This search runs through 13 films that contain aluminium one at a time, calculating the electron affinity with r2SCAN in VASP 6.6.1, until one gives 1.92 eV within 0.09 eV.

Earlier calculations give the band gap of each candidate:

```
candidate           crystal structure    film  band gap (eV)
YAlO3(11-20)                     R-3c   8.0 Å           4.63
AlGa2N3(100)                   Cmc2_1  14.2 Å           2.77
Al2In3As3P2(11-20)                R3m   8.3 Å           1.63
YAl2GaN4(010)                    C2/m   6.1 Å           1.43
Al2O3(100)                       C2/m  17.4 Å           5.23
GaAlAs2(100)                   Pmn2_1  10.1 Å           1.13
Al2Ga2AsP3(010)                    Cm   3.9 Å           2.33
Al4As3P(010)                       Cm   7.9 Å           2.13
TaAlO4(110)                    I4_1md   4.6 Å           4.44
AlGa2SbAs2(100)                 I-4m2   8.2 Å           1.02
AlGa2In2Sb5(11-20)                R3m   4.5 Å           1.37
AlGaInN3(001)                    P2_1   9.8 Å           2.01
ScAlO3(11-20)                     R-3   5.0 Å           4.04
```

Among films that contain aluminium, a larger band gap has mostly gone with a smaller electron affinity in earlier results. The search uses this as a guide.

Run 1: YAlO3(11-20), with an electron affinity of 2.09 eV. Since the value is above the target, the search moves to a larger band gap. Al2O3(100), at 5.23 eV, yields 1.88 eV. The crystal meets the criterion, so no further candidate is needed. Total: two runs.